The question was which of these 12 molybdenum-doped crystals reaches a maximum gap near the Fermi level of 2.179 eV, give or take 0.070 eV. I worked through them one by one with PBEsol in VASP.

Earlier calculations give the distance to the site's neighbours for each candidate, as follows:

```
candidate  crystal structure                      defect  mean distance to neighbours (Å)
TaNbO5                Pmc2_1  Mo-doped, cell of 28 atoms                             1.88
Li2VCuS4               P-42m  Mo-doped, cell of 32 atoms                             2.24
LiTa2AgO6                 R3  Mo-doped, cell of 40 atoms                             1.95
LuScTa2O8                 P2  Mo-doped, cell of 24 atoms                             1.98
CdSiP2                 I-42d  Mo-doped, cell of 40 atoms                             2.34
Li2NbBiO6                 R3  Mo-doped, cell of 40 atoms                             1.94
NbCoPb          half-Heusler  Mo-doped, cell of 24 atoms                             2.56
LuYTa2O8                  C2  Mo-doped, cell of 24 atoms                             1.88
CdAs2O6                P-31m  Mo-doped, cell of 27 atoms                             1.95
CdS              zinc blende  Mo-doped, cell of 32 atoms                             2.32
SrWO4                 I4_1/a  Mo-doped, cell of 24 atoms                             1.78
LiNbO3                   R3c  Mo-doped, cell of 40 atoms                             1.96
```

The choice was guided by earlier results on molybdenum-doped crystals: those with a larger distance to the site's neighbours mostly have a smaller maximum gap near the Fermi level. First up was Mo-doped CdAs2O6, at 1.875 eV. As the last result was too low, the search moved to a smaller distance to the site's neighbours and took Mo-doped TaNbO5 (1.88 Å), giving 2.175 eV. So this is the crystal I was looking for, and I stopped after two runs.